Objective: one of 11 crystals that contain hafnium with a volume per atom of 17.38 Å³, to within 0.40 Å³. Method: PET-OMat-S in UPET 0.3.1, one candidate per run.

Prior values of mean atomic mass for every candidate are given in the table below.

```
candidate           mean atomic mass (u)
Zr4Hf8Al3Ga (Fmm2)                 121.5
Hf4Sb4C (I4/mmm)                   134.8
ZrHf2TiO8 (P2)                      52.0
HfTiGe2 (Pmma)                      92.9
HfMoSi (Pnma)                      100.8
HfWB (P3m1)                        124.4
ZrHfTi2N2 (Cmmm)                    65.6
HfTiRuN3 (P3m1)                     61.6
HfNbO4 (Pc)                         55.9
HfTi3O8 (C2/m)                      37.5
Hf2NbVN4 (Cm)                       69.6
```

Earlier results for crystals that contain hafnium show that a higher mean atomic mass mostly accompanies a larger volume per atom. This trend guides the choice of candidates.

The first calculation, for ZrHfTi2N2, yields 14.13 Å³.

The result is too low. Next is a crystal with a higher mean atomic mass: HfTiGe2, with 92.9 u. It gives 17.60 Å³.

With this result, the crystal matching the target of 17.38 Å³ is found.